**Tuning the mean nearest-neighbour distance of InAlN2 (P-4m2) by pressure**

To find out which pressure brought the mean nearest-neighbour distance of InAlN2 (P-4m2) to 1.9643 Å (within 0.0010 Å), I did a series of calculations in VASP with PBEsol. I was limited to runs at 0, 1.5, 3 and 6 GPa, so no intermediate settings were tried.

At 0 GPa, the first result was 1.9753 Å.

Since pressure usually brings the atoms closer together and the current value was too high, the next run went to 3 GPa. That run gave 1.9637 Å. That matched the target of 1.9643 Å within the tolerance, so I stopped.